## Finding the pressure that gives W4MoN5 (Cm) a chosen lattice parameter b

The question is this. At what pressure does the lattice parameter b of W4MoN5 (Cm) reach 2.8560 Å, within 0.0020 Å? We answer it with revPBE calculations in SIESTA. We can only run the calculations at 0, 4, 8 and 12 GPa.

We start at 0 GPa. The result is 2.8792 Å.

So far the value is too high. Since pressure usually shortens the lattice parameters, the search moves to 4 GPa. The result is 2.8679 Å.

A straight line through the last two runs reaches the target at about 8.2 GPa. The nearest setting available is 8 GPa. It gives 2.8568 Å.

This is within the tolerance, so the search ends.

The following table gathers the runs just described. The order is that in which they were made.

```
pressure (GPa)   b (Å)
0               2.8792
4               2.8679
8               2.8568
```